**The biaxial strain in the (0001) plane at which BN (P6_3/mmc) attains a given minimum direct gap**

Calculations with G0W0@PBE in VASP serve to find the biaxial strain in the (0001) plane at which the minimum direct gap of BN (P6_3/mmc) equals 5.246 eV within 0.020 eV. Before these calculations, the structures were relaxed with rev-vdW-DF2. Runs could be performed at -3, -2, -1 and 0 % and at no other settings.

The search starts at 0 %, which gives 5.147 eV.

The value from the first run, made at an extreme setting, lies below the target. With the search thus confined to one side, −1 % follows and gives 5.255 eV. With this value inside the tolerance, no further runs are needed.